Finding a crystal with the right mean nearest-neighbour distance among crystals of space group I4/mmm

The question here is which of 11 crystals of space group I4/mmm has a mean nearest-neighbour distance of 2.6946 Å, within 0.0400 Å. We calculate the mean nearest-neighbour distance one candidate at a time with PET-OMat-S in UPET. To guide the choice we have the mean atomic mass for all candidates, as listed here.

<table>
<tr><th>candidate</th><th>mean atomic mass (u)</th></tr>
<tr><td>AgSn2</td><td>115.1</td></tr>
<tr><td>YAg2P2</td><td>73.3</td></tr>
<tr><td>CaPd2P2</td><td>63.0</td></tr>
<tr><td>Mg2MnNi4RhC2</td><td>46.5</td></tr>
<tr><td>Zr2TiN3</td><td>45.4</td></tr>
<tr><td>Fe2NiPt</td><td>91.4</td></tr>
<tr><td>Nb2VN3</td><td>46.5</td></tr>
<tr><td>V8Cr</td><td>51.1</td></tr>
<tr><td>Ni2Cu2Ru</td><td>69.1</td></tr>
<tr><td>CdPb3Te4</td><td>155.6</td></tr>
<tr><td>Mn2Co3Pt2</td><td>96.7</td></tr>
</table>

We can use a trend from earlier results: among crystals of space group I4/mmm, the mean atomic mass and the mean nearest-neighbour distance mostly rise together. So when the mean nearest-neighbour distance should be larger, we pick a candidate whose mean atomic mass is higher.

The first candidate is Nb2VN3, which gives 2.1142 Å.

As the result falls short of the target, Mn2Co3Pt2, with a higher mean atomic mass of 96.7 u, is calculated next and gives 2.4796 Å.

The linear estimate from the last two results is a mean atomic mass of about 126.2 u. We take AgSn2 (115.1 u), the closest one left, and get 3.0665 Å.

Here is where the search stops. The rule that guided us, together with everything computed so far, puts the mean atomic mass we need somewhere between 96.7 u and 115.1 u, and none of the remaining candidates lies in that range. The nearest result came from Mn2Co3Pt2, with 2.4796 Å, compared with the target of 2.6946 Å.